For MgZnSeS (P3m1), we look for the thickness of a film with (11-20) faces that brings the band gap to 3.099 eV, within 0.030 eV. Each run uses PBE in VASP 6.6.1. The settings we can actually compute are 4, 6.1, 8.1 and 10.1 Å, and that is the full list.

Running first at 8.1 Å, we get 2.591 eV. That lands below the target. To see which way to go, we run a second time at 10.1 Å and get 2.440 eV.

We move away from the target with that step. So we turn around and try 4 Å, which gives 3.103 eV. That is within the tolerance, so we stop here after three runs.